### Selecting from crystals of space group I-4m2 by Debye temperature

This search looks for a crystal with a Debye temperature of 609.42 K, within 10.00 K, among 16 crystals of space group I-4m2. The Debye temperature is calculated with PET-OMAD-S in UPET 0.3.1, one candidate at a time.

The table below gives the known volume per atom of each candidate. The values are taken from earlier calculations.

| candidate | volume per atom (Å³) |
|---|---|
| Mg5Se2S3 | 23.9 |
| Al2InSbP2 | 24.7 |
| AlGa2N3 | 11.1 |
| Si2Ge2SnC | 18.8 |
| In2BBi2P | 27.4 |
| Si5Ge | 20.4 |
| Al2InSbN2 | 16.9 |
| In2CuAsS2 | 23.1 |
| HfNiRuSi2 | 14.1 |
| Si4GeSn | 22.5 |
| Ga2InP3 | 21.8 |
| Ga3AsN2 | 14.5 |
| TaNb2VC4 | 10.5 |
| AlIn2As2N | 21.7 |
| Al2InSbAs2 | 26.6 |
| Zn5Te2SeS2 | 23.2 |

Earlier results cover crystals of space group I-4m2. They show that a larger volume per atom mostly comes with a lower Debye temperature. The workflow uses this to pick candidates.

The search begins with Zn5Te2SeS2, which gives a Debye temperature of 270.76 K.

The value falls short of the target. A crystal with a smaller volume per atom is chosen next: TaNb2VC4, at 10.5 Å³. It gives 611.91 K.

Its result matches the target of 609.42 K within the tolerance. This crystal is the one sought.